This entry searches 11 crystals of three elements for one with a Debye temperature of 228.3 K, within 20.0 K. Each candidate is calculated in turn with PET-OMat-S in UPET.

For every candidate, the mean atomic mass is known in advance. Here it is:

\begin{tabular}{lrr}
\hline
candidate & structure & mean atomic mass (u) \\
\hline
SrMgGe & P-6m2 & 61.52 \\
Al5In2N7 & I-4m2 & 33.04 \\
IrRu3Si4 & Pm & 75.97 \\
Ti3PtSi4 & Pm & 56.38 \\
Si4GeC & P3m1 & 32.83 \\
Y2GaAg & P4/mmm & 88.85 \\
Nb3MoO8 & Cmmm & 41.89 \\
Si4SnC5 & P3m1 & 29.11 \\
Li5MgP & P4/mmm & 12.85 \\
InAg9Sn2 & P-6m2 & 110.26 \\
MoSiC2 & P3m1 & 37.01 \\
\hline
\end{tabular}

The choice here is guided by earlier results for crystals of three elements, where a higher mean atomic mass has mostly come with a lower Debye temperature.

First up is IrRu3Si4, with a result of 477.0 K.

That is above the target. Next comes InAg9Sn2, with a higher mean atomic mass of 110.26 u, and it gives 143.6 K.

That is below the target. Next comes Y2GaAg, with a lower mean atomic mass of 88.85 u, and it gives 228.3 K.

The result falls within the tolerance, so this crystal is the answer and no more candidates need checking.